The search covers 11 crystals of space group I2_12_12_1 and looks for a density of 2.80 g/cm³, allowing 0.09 g/cm³. Candidates are calculated singly with PET-MAD-S 1.6+D3(BJ), using UPET. Already known for every candidate, the mean atomic mass is given in the following table.

| candidate | mean atomic mass (u) |
|---|---|
| AlAgTeSe | 85 |
| InAgTeSe | 107 |
| TiSeS | 53 |
| AlGaAsP | 51 |
| ZnSiAsP | 50 |
| InAgSeS | 83 |
| Al4AsP3 | 34 |
| InAgTeS | 96 |
| Ga3CuAsPTe2 | 79 |
| ZnSnAsP | 72 |
| In4AsP3 | 78 |

Earlier results for crystals of space group I2_12_12_1 indicate that a higher mean atomic mass mostly goes with a higher density, and the workflow uses this to choose among the candidates.

1. The first candidate is ZnSiAsP, whose density comes out as 4.17 g/cm³.
2. This is too high, so the next candidate should have a lower mean atomic mass. The choice is Al4AsP3, whose mean atomic mass is 34 u, and it gives 2.75 g/cm³.

The calculation for Al4AsP3 gives 2.75 g/cm³, which meets the target. In total, two runs were needed.